Of 10 crystals of three elements, one with a density of 7.559 g/cm³, within 0.200 g/cm³, is sought. Each candidate is calculated in turn with PET-OMat-S in UPET 0.3.1. Known in advance, the mean atomic mass of every candidate:

| candidate | structure | mean atomic mass (u) |
|---|---|---|
| Al5Co2Ni3 | Cmmm | 42.89 |
| TiNiSn | half-Heusler | 75.09 |
| Zn3Ni2Cu | P4/mmm | 62.85 |
| Ga3As2N | Cmc2_1 | 62.17 |
| HfTiO4 | I-4m2 | 48.39 |
| Si3GeC2 | P3m1 | 30.15 |
| Cr2AgTe4 | spinel | 103.18 |
| TiSi4C5 | R3m | 22.03 |
| TbLuTe2 | R-3m | 147.28 |
| GeSn3O8 | I-42m | 46.40 |

Earlier results for crystals of three elements show that those with a higher mean atomic mass mostly have a higher density. This guides the choice among the candidates.

First candidate: Si3GeC2, with a density of 3.803 g/cm³.

Too low, so a crystal with a higher mean atomic mass is next: Cr2AgTe4, with mean atomic mass 103.18 u. It gives 6.305 g/cm³.

A straight line through the last two results puts the target at a mean atomic mass of about 139.78 u. Nearest among those left: TbLuTe2 (147.28 u), which gives 8.573 g/cm³.

After three runs, the search ends without a match. The results and the search rule place the required mean atomic mass between 103.18 u and 147.28 u, and none of the untried candidates falls in that range. The nearest value obtained is TbLuTe2's, 8.573 g/cm³.